### Finding the biaxial strain in the (001) plane at which LaCuSeO (P4/nmm) reaches a target minimum direct gap

The minimum direct gap of LaCuSeO (P4/nmm) depends on the biaxial strain in the (001) plane. Using PBEsol in VASP 6.6.1, we search for the setting that brings it to 1.39 eV, within 0.01 eV. Calculations can be carried out only at the following settings: 0, +1, +2 and +3 %.

We begin at 0 % and obtain 1.45 eV.
An initial value above the target, obtained at the limit of the range, left settings on only one side to try. Next was +1 %: 1.43 eV.
A linear estimate from the last two runs places the target near +3.0 %. We therefore run at +3 %, the closest setting available, and obtain 1.36 eV.
From the last two runs, a linear estimate gives about +2.1 %. The next run is made at +2 %, the setting closest to it, with the result 1.39 eV.
With this value the target of 1.39 eV is met within the tolerance, and the search is finished.

A complete list of the runs, given in the order in which they were performed, appears in the table below.

| strain (%) | minimum direct gap (eV) |
|---|---|
| 0 | 1.45 |
| 1 | 1.43 |
| 3 | 1.36 |
| 2 | 1.39 |